### Finding the thickness of a hydrogen-capped film with (10-10) faces that gives SiC (wurtzite) a chosen minimum direct gap

The minimum direct gap of SiC (wurtzite) is to be brought to 4.57 eV, within 0.04 eV, by varying the thickness of a hydrogen-capped film with (10-10) faces. Each run is a GLLB-SC calculation in GPAW 26.7.0. All calculations use structures relaxed earlier with PBE. Only the settings 5.4, 10.7, 16.1 and 21.4 Å are available for runs.

The first run, at 10.7 Å, gives 4.75 eV.

The result exceeds the target. A second run, at 21.4 Å, shows the direction and gives 4.46 eV.

The runs at 10.7 Å and 21.4 Å bracket the target. A run at 16.1 Å, between them, gives 4.55 eV.

That is within the tolerance. The search stops here, after three runs.